It is to be determined at which pressure a lattice thermal conductivity at 300 K of 103.33 W/(m K) ± 0.30 W/(m K) is obtained for BeTe (zinc blende). PET-OMAD-S+D3(BJ) calculations are run in UPET 0.3.1 for this. Only the settings 0, 0.5, 1, 1.5 and 2 GPa can be used for the runs.

At 0 GPa, a value of 100.01 W/(m K) is found in the first run. Too low a value was returned by the first run, made at an extreme setting. This left settings on a single side, of which 0.5 GPa was taken next. It gave 101.74 W/(m K). The last two runs are joined by a straight line, which meets the target at about 0.96 GPa. The nearest setting, 1 GPa, gives 103.32 W/(m K). The target of 103.33 W/(m K) is reached within the tolerance. No further settings were tried.